# Search among crystals of space group P6/mmm for a wanted bulk modulus

Target bulk modulus 107.78 GPa, tolerance 6.00 GPa, among 12 crystals of space group P6/mmm. Calculations one candidate at a time, PET-OMat-S in UPET. Known mean nearest-neighbour distance per candidate, taken from previous calculations:

```
candidate  mean nearest-neighbour distance (Å)
Ti                                      2.7064
Hf4Sn3                                  2.8872
YB2                                     2.1705
LaOs3Si2                                2.6041
ScFe3B2                                 2.2043
CaZrNi10                                2.4648
BaGa2                                   2.9282
TmCo3Ag2                                2.6210
ThLaAg4                                 2.9819
ZrTi3B8                                 1.9683
Mg2WB6                                  1.9801
LaNi3Pb2                                2.7631
```

Earlier results for crystals of space group P6/mmm show that a larger mean nearest-neighbour distance mostly goes with a lower bulk modulus. This guides the choice of the next candidate.

1. Run 1: ScFe3B2. Result 203.21 GPa.
2. Since the value is above the target, LaNi3Pb2 follows, with its larger mean nearest-neighbour distance of 2.7631 Å. It gives 85.80 GPa.
3. Linear estimate from the last two results: mean nearest-neighbour distance about 2.6585 Å. Closest remaining candidate TmCo3Ag2 (2.6210 Å) gives 119.25 GPa.
4. A straight line through the last two results puts the target at a mean nearest-neighbour distance of about 2.6697 Å. Nearest among those left: Ti (2.7064 Å), giving 106.00 GPa.

This crystal meets the target within tolerance, found after four runs. End of search.